## Search over pressure for a set volume per atom of InCu3PdBi (P-6m2)

The volume per atom of InCu3PdBi (P-6m2) should come to 16.423 Å³ (tolerance 0.060 Å³). The pressure is varied, and each setting is calculated with r2SCAN in VASP. We can set up runs at 0, 2, 4 and 8 GPa and at no other setting.

The first setting tried is 0 GPa, which gives 17.079 Å³. So far the value is too high. Known from physics: pressure lowers the volume per atom. Next run uses 4 GPa and gives 16.436 Å³. That is within the tolerance of the target, so the search stops here.